Calculations with PW91 in SIESTA 5.4.2 were used to find the share of Os replaced by Ru that brought the density of states near the Fermi level of Os (hcp) to 0.856 states/eV per atom, within 0.010 states/eV per atom. Before these runs, the structures had been relaxed using PBE. We could run the calculations at 0, 25, 50, 75 and 100 %, and at no other settings.

Started at 75 %. Result: 0.797 states/eV per atom. Since the value was too low and one run gave no direction, the next run was placed at 50 %. Result: 0.734 states/eV per atom.

A straight line through the last two runs reached the target at about 98 %. The nearest available setting was 100 %, which gave 0.859 states/eV per atom. The search ended here, since the result was inside the tolerance. Total: three runs.

All runs described above are listed below in the order they were made.

| share replaced (%) | DOS within 0.4 eV of the Fermi level (states/eV per atom) |
|---|---|
| 75 | 0.797 |
| 50 | 0.734 |
| 100 | 0.859 |